The question was at which biaxial strain in the (001) plane the volume per atom of Ba2ZrTe4 (I4/mmm) comes to 39.2 Å³, within 0.1 Å³. We answered it with PBE calculations in CP2K 2026.2. Only the settings -2.4, -1.6, -0.8 and 0 % can be computed.

The first run, at -2.4 %, gave 38.4 Å³. So far the result is too low. It is known that stretching a crystal usually gives it more volume. The search therefore moves to -0.8 %. There the value is 39.2 Å³. This run, at -0.8 %, gave 39.2 Å³ and met the target. In total, the search took two runs.